# Tuning the electron affinity of CdS (wurtzite) by thickness of a film with (10-10) faces

Which thickness of a film with (10-10) faces gives CdS (wurtzite) an electron affinity of 3.5 eV? The tolerance is 0.1 eV. Runs with PBE+D3(BJ) in SIESTA 5.4.2 settle this. Runs are available only at the following settings: 3.6, 7.2, 10.7 and 14.3 Å.

A first calculation at 7.2 Å yields 4.3 eV. The value is too high. One run gives no direction. The second run, at 14.3 Å, yields 4.5 eV. The value moved away from the target. A run at 3.6 Å, on the other side, is made next. Its result is 3.6 eV. This value counts as a match for the target of 3.5 eV. The search ends here.

Every run is listed in the table that follows. The rows keep the order in which the runs were made.

```
thickness (Å)	electron affinity (eV)
7.2	4.3
14.3	4.5
3.6	3.6
```